## Which of the crystals of space group Pmmm has the required volume per atom

The problem is to find which of 12 crystals of space group Pmmm has a volume per atom of 13.09 Å³, within 0.50 Å³. The volume per atom is calculated with MACE-MPA-0 in MACE 0.3.16, for one candidate at a time. Each candidate's mean atomic mass is known already, and the table below lists it.

```
candidate    mean atomic mass (u)
InGeB4                         38
Al6Cu5Ir                       56
HfTi2VO8                       38
BaMgZrHfO6                     53
MnFe3Ni5Pt3                    92
HfSi2GeO8                      36
MnCoPdPt                      104
Co2PdRuSi8                     46
Ge3SnTe4                      106
SrCaAsH                        51
Zr2SiGeO8                      34
Co3Cu2Ru                       67
```

Since earlier results for crystals of space group Pmmm show that a higher mean atomic mass mostly accompanies a larger volume per atom, we let the mean atomic mass guide the choice.

1. For MnCoPdPt, the first candidate, the volume per atom is found to be 14.13 Å³.
2. The value lies above the target, which points to a crystal with a lower mean atomic mass. For MnFe3Ni5Pt3, with 92 u, the result is 12.77 Å³.

The value is within the tolerance of the target, and this crystal is the one sought.